## Choosing the biaxial strain in the (110) plane that gives GaMoAs (I4mm) a wanted in-plane stress

This search concerns GaMoAs (I4mm) and its in-plane stress. The target is 3.003 GPa, with a tolerance of 0.600 GPa. The setting to vary is the biaxial strain in the (110) plane, and the runs use PBEsol in GPAW. We can run calculations at the following settings only: -1.6, -0.8, +0.8 and +1.6 %.

A first calculation at −1.6 % yields −7.054 GPa. The current value is too low. From physics, more stretching needs more tensile stress. The search therefore moves to −0.8 %. This run gives −3.349 GPa.

A straight line through the last two runs reaches the target at about +0.57 %. The nearest available setting is +0.8 %. It gives 3.010 GPa. That meets the target of 3.003 GPa. No further runs are needed.